Take 10 crystals of space group Pa-3. We're looking for a formation energy of -1.0555 eV/atom, to within 0.0600 eV/atom. We compute one candidate at a time, with PBE in VASP.

We already know the volume per atom of each candidate from earlier calculations. Here they are.

| candidate | volume per atom (Å³) |
|---|---|
| RuO2 | 9.6 |
| SnSe2O6 | 16.4 |
| LiSb2 | 24.3 |
| SnO2 | 11.5 |
| GeO2 | 9.0 |
| GaHO2 | 7.8 |
| GaP | 19.2 |
| PdSe2 | 20.5 |
| SnS2 | 21.8 |
| NbAs2 | 21.6 |

Earlier results on crystals of space group Pa-3 tell us something. Volumes per atom and formation energies mostly rise together there. A larger volume per atom points to a higher formation energy. That guides the search. For GaHO2, the formation energy is -1.4318 eV/atom. That's our starting point. Too low. So next we want a larger volume per atom. That's SnO2, at 11.5 Å³. It gives -1.5420 eV/atom. The rule of thumb didn't hold for SnO2. Its result is further from the target. The volume per atom alone doesn't decide it. We carry on. To bring the value up, a candidate with a larger volume per atom is needed. SnSe2O6, whose volume per atom is 16.4 Å³, gives -1.0550 eV/atom. So this is the crystal we were looking for.